Objective: the biaxial strain in the (11-20) plane at which GaInAsN (R3m) has a Fermi velocity of 4.61 ×10⁵ m/s, to within 0.01 ×10⁵ m/s. Method: LDA as implemented in SIESTA. Calculations are available only at the following settings: -1, 0, +1 and +2 %.

The first setting, +2 %, yields 4.80 ×10⁵ m/s. With the first result, obtained at the end of the range, exceeding the target, the remaining candidates all lie on one side. +1 % follows and yields 4.60 ×10⁵ m/s. With this result inside the tolerance, the search concludes after two runs.